The target was a volume per atom of 24.283 Å³, within 0.600 Å³, among 10 crystals of space group I4_1md. Each candidate was calculated separately with SevenNet-0 in SevenNet. The candidates and their known values of mean atomic mass were as follows.

```
candidate  mean atomic mass (u)
CrMoB2                     42.4
TaBi                      195.0
IrWO4                      73.3
HfVO4                      48.9
LaAuSi                    121.3
MnMoB2                     43.1
VMoB2                      42.1
WP                        107.4
SnSiO4                     35.1
GeSnO4                     42.6
```

Since earlier results for crystals of space group I4_1md had mostly paired a higher mean atomic mass with a larger volume per atom, this relation was used to pick the next candidate. First, IrWO4 was calculated, giving 11.640 Å³. This was too low, so a crystal with a higher mean atomic mass came next: TaBi, with 195.0 u. It gave 24.023 Å³. This was the crystal that had been looked for, and the search ended.